We want a crystal with a density of states near the Fermi level of 0.081 states/eV per atom, within 0.010 states/eV per atom, from a list of 8 crystals of space group Cm that contain nitrogen. Method: PBE, program: FLEUR MaX-R8.1, one candidate per run. Structures come from an earlier relaxation with r2SCAN. We already have the mean atomic mass for all candidates, listed here:

| candidate | mean atomic mass (u) |
|---|---|
| Ta5NbN3 | 116 |
| TaW2N3 | 98 |
| TaNb4N5 | 62 |
| TiTa5N3 | 111 |
| Ta4Nb2N3 | 106 |
| Ta5VN3 | 111 |
| Ta5WN3 | 126 |
| TaNb2N3 | 68 |

Earlier results for crystals of space group Cm that contain nitrogen show that those with a higher mean atomic mass mostly have a higher density of states near the Fermi level, which helps pick the next candidate.

The first run is TiTa5N3, giving 0.312 states/eV per atom.

The last result is above the target, so the search moves to a lower mean atomic mass. TaNb2N3, with 68 u, gives 0.082 states/eV per atom.

That matches 0.081 states/eV per atom within the tolerance, so this is our crystal.